## Finding the thickness of a film with (11-20) faces for a target work function in VSiC2 (R3m)

We look for the thickness of a film with (11-20) faces that brings the work function of VSiC2 (R3m) to 4.797 eV (tolerance 0.010 eV), calculating with PBEsol in GPAW 26.7.0. The calculations can be run at 4.6, 6.2, 7.7 and 9.3 Å and at no other settings.

The search begins at 6.2 Å, with a result of 4.573 eV. Too low, but one run alone gives no direction. A second run at 9.3 Å gives 4.516 eV. This step increased the distance to the target, so we try 4.6 Å instead and get 4.803 eV. The run at 4.6 Å gives 4.803 eV, which meets the target of 4.797 eV. In total this needed three runs.

The runs discussed on this page are summarised in the table below, in the order they were made.

| thickness (Å) | work function (eV) |
|---|---|
| 6.2 | 4.573 |
| 9.3 | 4.516 |
| 4.6 | 4.803 |